Here we search 10 crystals that contain nitrogen for one with a refractive index of 1.817, with a tolerance of 0.050. Each step is an LDA calculation in VASP 6.6.1 for a single candidate. The table below lists the minimum direct gap of each candidate, taken from earlier calculations.

| candidate | minimum direct gap (eV) |
|---|---|
| KNaH4N2 (Pm) | 1.9 |
| ScAlInN3 (P3m1) | 2.1 |
| AgPN2 (I-42d) | 2.8 |
| YScGaN3 (Imm2) | 1.5 |
| BN (zinc blende) | 8.8 |
| GaN (NiAs type) | 2.1 |
| Zr2SN2 (P6_3/mmc) | 1.6 |
| Si2N2O (Cmc2_1) | 5.0 |
| SiGe5N8 (I-4) | 2.5 |
| Sc2Al3GaN6 (P3m1) | 1.8 |

When we look at earlier results for crystals that contain nitrogen, a larger minimum direct gap tends to go with a lower refractive index. That gives us a sensible way to choose.

Starting with Sc2Al3GaN6, we get a refractive index of 2.739. To bring the value down toward the target, we try Si2N2O, with a larger minimum direct gap of 5.0 eV. The result is 1.835. This crystal matches the target closely enough, and the search is complete.